We seek the biaxial strain in the plane normal to [001] for which the shortest interatomic distance of BP (zinc blende) equals 1.982 Å within 0.002 Å. The calculations are done with PBEsol using the unnamed code. Only the settings -3, -1.5, -1, -0.5, 0, +0.5, +1.5, +2, +2.5 and +3 % were available for the runs.

We begin at 0 %. The result is 1.957 Å. The result so far is too low. It is known that stretching a crystal usually moves its atoms apart. The next run therefore uses +1.5 %. It gives 1.972 Å. Fitting a straight line to the last two runs points to about +2.50 %. We take +2.5 % as the nearest option. The result is 1.983 Å. This value meets the target of 1.982 Å within the tolerance. The search is complete.

Each run mentioned so far appears in the table below. Rows follow the order in which the runs were made.

\begin{tabular}{lr}
\hline
strain (\%) & shortest distance (Å) \\
\hline
0 & 1.957 \\
1.5 & 1.972 \\
2.5 & 1.983 \\
\hline
\end{tabular}